### Protocol: the pressure needed for a target density of Co3Pd2PtO6 (C2/m)

I want to find the pressure at which Co3Pd2PtO6 (C2/m) has a density of 9.043 g/cm³, within 0.020 g/cm³. For this, I run PW91 calculations in SIESTA 5.4.2. The set of settings I can compute is fixed to 0, 2.5, 5 and 10 GPa, and no other setting can be checked.

Run 1 is at 0 GPa. It gives 8.935 g/cm³. The last run left the value too low. Given that pressure raises the density, the next setting should be 2.5 GPa. With it I get 9.044 g/cm³. With 9.044 g/cm³ at 2.5 GPa, the target of 9.043 g/cm³ is met. I needed two runs. Interpolating between the runs, I would expect exactly 9.043 g/cm³ at about 2.48 GPa.